**Search of crystals that contain carbon by density of states near the Fermi level**

Which of 9 crystals that contain carbon has a density of states near the Fermi level of 0.34 states/eV per atom, within 0.01 states/eV per atom? The density of states near the Fermi level is calculated for one candidate at a time, with rVV10 in Quantum ESPRESSO 7.5. All structures had been relaxed with PBEsol first. That is a different method from the one used here. For every candidate, the mean atomic mass is already available:

| candidate | mean atomic mass (u) |
|---|---|
| Ti2CN (R-3m) | 30.4 |
| HfTa2WC4 (R3m) | 96.5 |
| NbSiC2 (R3m) | 36.3 |
| HfTaNbC3 (I4mm) | 81.4 |
| HfTa2NbC4 (R3m) | 85.2 |
| In2CN (R-3m) | 63.9 |
| TaNb3CN3 (Pmm2) | 64.2 |
| HfTa2MoC4 (R3m) | 85.5 |
| ZrHfC2 (R-3m) | 73.4 |

For crystals that contain carbon, those with a higher mean atomic mass mostly have a lower density of states near the Fermi level. This guides the choice.

Start with ZrHfC2. The result is 0.15 states/eV per atom.

The result is below the target. We pick a crystal with a lower mean atomic mass. This is Ti2CN, at 30.4 u. It gives 0.33 states/eV per atom.

So this is the crystal we wanted. It meets 0.34 states/eV per atom.